Selection of a crystal with a chosen volume per atom from crystals of space group Pm

Candidates from a set of 11 crystals of space group Pm are calculated in turn, with MACE-MPA-0 in MACE, until one has a volume per atom within 0.70 Å³ of 12.38 Å³.

Listed below is the mean atomic mass, already available, for each candidate.

| candidate | mean atomic mass (u) |
|---|---|
| ZrHfTa2O8 | 63 |
| Al2Ga2Sb3As | 79 |
| GaIn3Sb3P | 101 |
| Sc3Al3Ga2N8 | 29 |
| Ta3Al3N8 | 53 |
| GaInAsP | 73 |
| Al2Co3Ni2Cu3 | 54 |
| MgZn3Te2Se2 | 79 |
| Zn2CdCoO4 | 46 |
| Ga2B2Sb3As | 75 |
| HfTa3Si3Ge | 110 |

Previous results for crystals of space group Pm relate the two properties. Those with a higher mean atomic mass mostly have a larger volume per atom, and this directs the choice.

1. The search starts with Zn2CdCoO4, which gives 13.39 Å³.
2. A value above the target calls for a lower mean atomic mass. The choice is Sc3Al3Ga2N8, whose mean atomic mass is 29 u, and its result is 12.25 Å³.

The target was 12.38 Å³. This crystal meets it within the tolerance, so the search stops here.